# On the biaxial strain in the (001) plane at which Sr2ZrTiO6 (I4/m) attains a set minimum direct gap

Sought: the biaxial strain in the (001) plane at which the minimum direct gap of Sr2ZrTiO6 (I4/m) reaches 2.578 eV, within 0.007 eV. This is answered by calculations with optB88-vdW in SIESTA 5.4.2. The crystal structures had been relaxed with a different method, PBE, before these calculations. Runs are restricted to the settings -0.75, 0, +0.75 and +1.5 %.

A first run at 0 % gives 2.623 eV.

This lies above the target. For a second point, the run at +0.75 % gives 2.578 eV.

This is close enough to the target. The search was completed in two runs.